# Selecting crystals of space group Pm by their band gap

We sought the crystal among 12 crystals of space group Pm whose band gap is 4.073 eV, within 0.200 eV. The band gap was calculated for one candidate at a time with mBJ in VASP. Structural relaxation was carried out earlier with a separate method, PBEsol. The following table lists the mean atomic mass, which is known for every candidate.

| candidate | mean atomic mass (u) |
|---|---|
| ZnSnSe2 | 86 |
| ScAl2GaO6 | 26 |
| Si2GeSnC4 | 37 |
| Al3InSb2As2 | 74 |
| Al5GaSb3As3 | 66 |
| Al5InSb6 | 82 |
| ScAl4Ga2InO12 | 30 |
| AlGa2BN4 | 29 |
| AlGa2InSb2As2 | 84 |
| CdSiH2O4 | 26 |
| YSc4AlN6 | 32 |
| Al5GaSbAs5 | 58 |

Among crystals of space group Pm, a higher mean atomic mass mostly goes with a smaller band gap, according to earlier results. We use this to guide the search.

The first candidate was Al3InSb2As2, with a band gap of 1.296 eV. Since the value was below the target, we chose a crystal with a lower mean atomic mass. The choice was YSc4AlN6, at 32 u, which gave 1.123 eV. With YSc4AlN6, the result moved away from the target. This shows that the mean atomic mass is not the whole story. With the result below the target, we turned to ScAl2GaO6, whose mean atomic mass of 26 u is lower. It yielded 5.270 eV. A straight line through the last two results puts the target at a mean atomic mass of about 28 u. Of the remaining candidates, AlGa2BN4 comes nearest, at 29 u, and it gave 3.978 eV. It is therefore the crystal that was looked for. The search required four runs.